This section looks at the volume per atom of Hf3NbO8 (P-4m2). We look for the biaxial strain in the (110) plane where it equals 10.82 Å³, within 0.03 Å³. All runs use PBE in VASP 6.6.1. The runs are limited to -1.6, -0.8, 0, +0.8 and +1.6 %.

We begin with a run at +0.8 %. It gives 11.24 Å³. The value so far is too high. We know that stretching a crystal usually gives it more volume. So the next run used -0.8 %. It gave 10.97 Å³.

A straight line through the last two runs reaches the target at about -1.69 %. The nearest setting we can use is -1.6 %. It gives 10.83 Å³. This result is within the tolerance. The search took three runs in total.